Target: a lattice parameter b of 3.728 Å for PbAs2S4 (Pnma), within 0.006 Å. I vary the pressure and calculate with PET-OMat-S, using UPET. Runs are possible at 0, 2, 4 and 8 GPa only.

Starting point 0 GPa. Result: 3.773 Å. So far the result is too high. I know that pressure usually shortens the lattice parameters. That points to 4 GPa, and there I got 3.713 Å. The target sits between the results at 0 GPa and 4 GPa. So I run 2 GPa. Result: 3.742 Å. The search ends without a match. 2 GPa and 4 GPa are neighbouring settings whose results bracket 3.728 Å, yet both miss the tolerance. I keep 2 GPa as the closest, at 3.742 Å. Interpolating linearly, 3.728 Å would be reached at about 3.0 GPa.